The aim is to find, among 14 films with (10-10) faces, one with an ionisation energy of 4.427 eV within 0.100 eV. Candidates are calculated one by one using r2SCAN in VASP 6.6.1. Values of band gap from earlier calculations are available for all candidates:

| candidate | crystal structure | film | band gap (eV) |
|---|---|---|---|
| Cs2ScCoBr6(10-10) | P-3m1 | 6.6 Å | 1.083 |
| HgSe(10-10) | P3_121 | 6.2 Å | 1.282 |
| ZrSiC2(10-10) | P6_3mc | 14.2 Å | 0.246 |
| Mg3Se2S(10-10) | P-3m1 | 6.6 Å | 1.228 |
| AlP(10-10) | wurtzite | 16.7 Å | 2.153 |
| InAs(10-10) | wurtzite | 7.4 Å | 1.117 |
| ZnPbSeS(10-10) | P6_3mc | 3.4 Å | 1.764 |
| Ga6SbAs5(10-10) | P31m | 12.1 Å | 1.295 |
| CdS(10-10) | wurtzite | 10.7 Å | 1.866 |
| ZnSe(10-10) | P6_3mc | 3.5 Å | 2.652 |
| CdPbSe2(10-10) | P6_3mc | 11.0 Å | 1.694 |
| MgZn3Cd2S6(10-10) | P31m | 17.6 Å | 2.637 |
| Al2GaB3N6(10-10) | P31m | 4.3 Å | 2.382 |
| BeS(10-10) | wurtzite | 17.7 Å | 3.999 |

The choice of candidate is guided by earlier results for films with (10-10) faces: in these, the band gap and ionisation energy mostly rise together, so a larger band gap points to a higher ionisation energy.

1. The first candidate is ZnSe(10-10), with a calculated ionisation energy of 6.003 eV.
2. The result lies above the target. We therefore move to a smaller band gap and try HgSe(10-10) (1.282 eV), which gives 5.727 eV.
3. Since the value is too high, ZrSiC2(10-10) is tried next because of its smaller band gap of 0.246 eV. Its result is 3.082 eV.
4. Drawing a straight line through the two most recent results points to a band gap near 0.773 eV. We therefore try Cs2ScCoBr6(10-10) (1.083 eV) and obtain 3.393 eV.
5. As the value falls short of the target, a crystal with a larger band gap is chosen next. This is Mg3Se2S(10-10), at 1.228 eV, and the result is 4.421 eV.

With this result inside the tolerance, the crystal sought has been found.